### Searching crystals that contain aluminium for a wanted shear modulus

We search 12 crystals that contain aluminium for a shear modulus of 40.5 GPa, within 4.0 GPa, calculating one candidate after another with PBE as implemented in the unnamed code. The table below summarizes what earlier calculations give for the formation energy of each candidate.

```
candidate,formation energy (eV/atom)
Al2CoPt (Heusler),-0.763
Al4SbAs2P (Amm2),-0.399
VCr2AlO6 (R3),-2.235
HfAl3 (I4/mmm),-0.402
Al3GaO6 (R3),-2.679
Al3In3Sb2AsP3 (P31m),-0.216
Al8CoCuRu2 (P4/mmm),-0.398
Al4SbAsP2 (R3m),-0.426
AlGa2In3N6 (C2/m),0.070
ScAlGaN3 (C2/c),-0.949
Al2InCuO4 (P-6m2),-2.078
Al6CoNi3Ru2 (Cmmm),-0.659
```

Earlier results for crystals that contain aluminium show that those with a higher formation energy mostly have a lower shear modulus, which helps guide the choice here. Our first calculation, for Al3GaO6, yields 127.2 GPa. Since the result is above the target, the next candidate should have a higher formation energy. We pick Al4SbAs2P (-0.399 eV/atom), which gives 37.6 GPa. That makes it the crystal the search was after, and it ends after two runs.